Calculations with rev-vdW-DF2 in VASP 6.6.1 determine the strain along [010] under uniaxial stress at which Ge4Se3S (P2_1) has a density of 5.143 g/cm³, to within 0.005 g/cm³. The available settings are limited to -2.4, -1.2, 0, +1.2 and +2.4 %.

The first run, at -1.2 %, gives 5.120 g/cm³. Current result: too low. Because stretching a crystal usually lowers its density, the search moves to -2.4 %. Result: 5.142 g/cm³. The result lies within tolerance. Total: two runs.